We seek the biaxial strain in its plane at which W2TeSe3 (single layer) has a minimum direct gap of 1.84 eV, to within 0.02 eV, and we use HSE06 in VASP 6.6.1 to find it. Before these calculations, we relax the crystal structures with PBE. Our calculations admit no settings other than 0, +0.8, +1.6 and +3.2 %.

A first calculation at +3.2 % returns 1.56 eV. With the first run at the outermost setting and its value too low, all remaining settings lie on a single side. The calculation therefore continues with +1.6 %, which yields 1.73 eV. Drawing a straight line through the last two results, we expect the target at about +0.56 %. The nearest setting we can use is +0.8 %, which yields 1.83 eV. This meets the target 1.84 eV within the tolerance and ends the search after three runs.

The following table lists every run described above, in the order in which it was made.

```
strain (%)	minimum direct gap (eV)
3.2	1.56
1.6	1.73
0.8	1.83
```